Which of 10 crystals of space group C2 has a band gap of 1.4 eV, to within 0.1 eV? To answer this, the band gap is calculated candidate by candidate with HSE12, using VASP 6.6.1. Before these calculations, the crystal structures had been relaxed with HSE06. To guide the search, we use the mean atomic mass, which is known for each candidate and is shown below.

```
candidate      mean atomic mass (u)
Cd2Si2Sb3As                   90.15
CaCu2GeSe2S2                  57.73
Cu2GePbSe2S2                  78.62
MgBe3Ge4P8                    36.85
In2CuAgTe2Se2                101.77
MgCu2GeSe2S2                  55.76
ZnCu2GeSe2S2                  60.90
CdCu2GeSe2S2                  66.77
Cd2Si2SbAs3                   78.44
ZnCuAgSnSe4                   83.92
```

For crystals of space group C2, earlier results indicate that a higher mean atomic mass mostly comes with a smaller band gap, so the next candidate is picked accordingly.

As the first candidate we take MgBe3Ge4P8. Its band gap comes out at 2.0 eV. The result is above the target, so we continue with ZnCu2GeSe2S2, a candidate with a higher mean atomic mass (60.90 u), and obtain 1.7 eV. By a straight line through the last two results, the target lies near a mean atomic mass of 84.95 u. ZnCuAgSnSe4 comes closest among the rest (83.92 u) and gives 1.3 eV. This crystal thus meets the target within the tolerance, which concludes the search after three runs.